At which strain along [1-100] under uniaxial stress does the volume per atom of W3MoTeSe7 (P3m1) reach 21.46 Å³, within 0.02 Å³? To answer this, calculations with rev-vdW-DF2 in Quantum ESPRESSO 7.5 are run at several settings. The calculations, however, can only be carried out at 0, +1, +2 and +3 %, and at no other settings.

A first calculation at 0 % returns 21.20 Å³.

The result up to this point is too low. It is known that stretching a crystal usually gives it more volume, so the setting has to be shifted accordingly, and with +2 % the calculation gives 21.46 Å³. The result is close enough to the target value of 21.46 Å³ to fall within the tolerance, and the search is complete after two runs.